**Selection of a crystal with a prescribed maximum zone-centre phonon frequency without LO shift from crystals of three elements**

Calculations with PBE in VASP are used to find, among 10 crystals of three elements, one whose maximum zone-centre phonon frequency without LO shift equals 425.3 cm⁻¹ within 20.0 cm⁻¹. One candidate is calculated at a time. Earlier calculations give the following values of bulk modulus for the candidates.

```
candidate	bulk modulus (GPa)
K6ZnTe4 (P6_3mc)	15
Sc3GaSi (Pm-3m)	59
AlIn5P6 (P3m1)	63
AlFe2Co3 (P4/mmm)	180
Al4AsP3 (Cm)	79
MnCdSe2 (R3m)	47
Sc4AlN5 (C2/m)	206
TaSbO5 (Pm)	177
GaIn4As5 (Imm2)	50
Fe2CoAu (Pmmm)	158
```

Among crystals of three elements, a higher bulk modulus has mostly gone with a higher maximum zone-centre phonon frequency without LO shift in earlier results, and the search uses this as a guide.

For MnCdSe2, the first crystal calculated, the maximum zone-centre phonon frequency without LO shift is 204.8 cm⁻¹. This result is too low. A crystal with a higher bulk modulus is therefore next. This is Al4AsP3, with a bulk modulus of 79 GPa. It gives 421.9 cm⁻¹. With this result the target of 425.3 cm⁻¹ is met within the tolerance, and this crystal is therefore the answer.